Calculations with r2SCAN in GPAW 26.7.0 are used to find the biaxial strain in the (0001) plane at which Y4Zr3HfO14 (R-3m) has a band gap of 3.529 eV, to within 0.002 eV. Calculations are available for -3, -1.5, 0, +1.5 and +3 % only.

A first run at 0 % gives 3.483 eV. The value is too low. Since one run does not show which way to go, a second run is made at -1.5 %, giving 3.397 eV. Linear estimation from the last two results gives about +0.8 %. At +1.5 %, the nearest setting available, 3.524 eV is obtained. The direction was correct, though the target was not yet reached. At +3 %, further along, 3.529 eV is obtained. This is within the tolerance, and the search is ended.

The complete sequence of runs is given in the table below.

| strain (%) | band gap (eV) |
|---|---|
| 0 | 3.483 |
| -1.5 | 3.397 |
| 1.5 | 3.524 |
| 3 | 3.529 |